Which strain along [0001] under uniaxial stress gives MoN (NiAs type) the wanted density

The task was to set the strain along [0001] under uniaxial stress so that MoN (NiAs type) had a density of 9.027 g/cm³, within 0.005 g/cm³. Calculations with PBE in VASP answered it. The answer had to come from runs at 0, +0.75, +1.5 and +2.25 %. Those were the only settings allowed.

The first run was at +0.75 %. It gave 9.062 g/cm³. So far the result was too high. It is known that stretching a crystal usually lowers its density. That pointed to +1.5 % as the next setting. The run gave 9.029 g/cm³. The target of 9.027 g/cm³ was met at +1.5 %, with 9.029 g/cm³. That took two runs.